**A worked example: screening crystals that contain tin by volume per atom**

Which of these 14 crystals that contain tin has a volume per atom of 13.8 Å³, to within 0.6 Å³? To find out, we calculate the volume per atom for one candidate at a time, using PBEsol in VASP.

For each candidate, the mean atomic mass is already available. The table below lists it.

\begin{tabular}{lrr}
\hline
candidate & structure & mean atomic mass (u) \\
\hline
Ba4TiRuSn2O12 & I4/mmm & 56.4 \\
TiGe2SnO6 & P4mm & 40.8 \\
Si5Sn3 & Cmm2 & 62.1 \\
Si3SnO8 & P2 & 27.6 \\
SiSn2C & Cm & 69.4 \\
ZrSnO4 & Pc & 45.7 \\
KYSn2O6 & P4/mmm & 46.1 \\
Sn3P2S3 & P-62m & 64.3 \\
ZnAg2SnS4 & Aem2 & 66.0 \\
Cs2GeSnBrCl5 & Pmmm & 71.4 \\
K2WSnO6 & Fm-3m & 47.7 \\
MgIn2SnAs4 & I-42m & 84.0 \\
Ba3ZrSn2O9 & Cmmm & 59.0 \\
CsNaSnN2 & P-4m2 & 60.5 \\
\hline
\end{tabular}

When we choose among the candidates, a pattern from earlier results helps. In crystals that contain tin, those with a higher mean atomic mass mostly also have a larger volume per atom.

Our first choice is KYSn2O6, and the calculation gives 13.0 Å³. Too low, so next comes K2WSnO6 with a higher mean atomic mass of 47.7 u, giving 12.7 Å³. Against our expectation, K2WSnO6 lands further from the target. This reminds us that the mean atomic mass is not the whole story. We carry on with the search. Since the value is too low, a crystal with a higher mean atomic mass is chosen next. This is Ba4TiRuSn2O12, with 56.4 u, and it gives 13.4 Å³. We can stop here: this crystal meets the target of 13.8 Å³.